Finding a crystal with a given density among crystals of space group P-6m2 that contain germanium

Which of 9 crystals of space group P-6m2 that contain germanium has a density of 7.44 g/cm³, within 0.20 g/cm³? To answer this, the density of one candidate after another is calculated with PET-OMat-S in UPET.

Each candidate's mean atomic mass, which is already available, is given in the table below.

| candidate | mean atomic mass (u) |
|---|---|
| MgMn6Ge3Sn3 | 71.4 |
| HfNi6Si3Ge3 | 64.1 |
| TiNi6Si3Ge3 | 54.0 |
| NiPd2PtGe2 | 102.0 |
| ZrNi6Si3Ge3 | 57.3 |
| Ti4ZnGeC2 | 44.2 |
| Zn3Ge3B2C2 | 46.0 |
| Co2Pt2SiGe | 101.5 |
| TiCo6SiGe5 | 61.0 |

Earlier results for crystals of space group P-6m2 that contain germanium show that those with a higher mean atomic mass mostly have a higher density. This trend guides the choice of the next candidate.

We begin with Co2Pt2SiGe, for which the calculation gives 12.53 g/cm³. To bring the value down toward the target, we move to a lower mean atomic mass with ZrNi6Si3Ge3, whose mean atomic mass is 57.3 u. Its result is 7.32 g/cm³. The result falls within the tolerance, so this crystal is the one sought, found after two runs.